The task is to find the biaxial strain in its plane at which the effective electron mass of SnPbO2 (single layer) reaches 0.50 mₑ, within 0.01 mₑ. We answer it with LDA calculations in VASP 6.6.1. All structures had been relaxed with PBE before the properties were calculated with a different method. Calculations are available only at 0, +0.8, +1.6 and +3.2 %, so the answer has to be chosen from among these settings.

A first calculation at +1.6 % yields 0.53 mₑ. The value is above the target, but one run alone does not show the direction, so we try +0.8 % next and obtain 0.56 mₑ. This moved away from the target, so we turn round and try +3.2 %, on the other side, obtaining 0.50 mₑ. The result agrees with 0.50 mₑ to within the tolerance, and no further runs are needed.

In order of execution, the runs just described are summarised below.

| strain (%) | electron mass (mₑ) |
|---|---|
| 1.6 | 0.53 |
| 0.8 | 0.56 |
| 3.2 | 0.50 |